The goal here is to find, among 12 crystals of space group I4/mmm, a crystal with a density of 7.214 g/cm³, within 0.300 g/cm³. Each candidate is calculated separately with LDA in VASP.

The table below lists the mean atomic mass of each candidate, which is already known.

\begin{tabular}{lr}
\hline
candidate & mean atomic mass (u) \\
\hline
Sr2CuO4 & 43 \\
Ba2TiO4 & 55 \\
Nd2CuO4 & 59 \\
ZrV4N5 & 37 \\
Ta2CuRu & 132 \\
KCu2BN2 & 34 \\
Pb3TeS2 & 136 \\
TaGe3 & 100 \\
Hf4TaC5 & 95 \\
CdAg3 & 109 \\
TaAl3 & 65 \\
Ba4Sc2TaNbO12 & 55 \\
\hline
\end{tabular}

For crystals of space group I4/mmm, a higher mean atomic mass has mostly gone together with a higher density in earlier results, and this helps us decide which candidate to try.

For CdAg3, the first candidate, the calculated density is 10.832 g/cm³. Since the result is above the target, we look for a lower mean atomic mass. TaAl3, at 65 u, gives 7.109 g/cm³. That is close enough to 7.214 g/cm³, and the search among the crystals is complete.